At what biaxial strain in the (001) plane does the minimum direct gap of SnO2 (rutile) come to 3.33 eV, within a tolerance of 0.02 eV? This is settled by calculations at the PBE0@PBE level in GPAW. Structural relaxation had been carried out in advance with PBEsol. Calculations are, however, available only at -1, 0, +1 and +2 %, so the answer must be drawn from these settings alone.

At 0 %, the calculation yields 3.55 eV. The value exceeds the target. Since one run alone does not reveal the direction of change, a further calculation is performed at -1 %, yielding 3.65 eV. Taking the last two results to lie on a straight line gives an estimate of about +2.2 %, and the run is made at the nearest available setting, +2 %. It gives 3.34 eV. With the target met to within the tolerance, nothing further is required.

For reference, every run is gathered in the following table, arranged in the order in which it was made.

```
strain (%)  minimum direct gap (eV)
0                              3.55
-1                             3.65
2                              3.34
```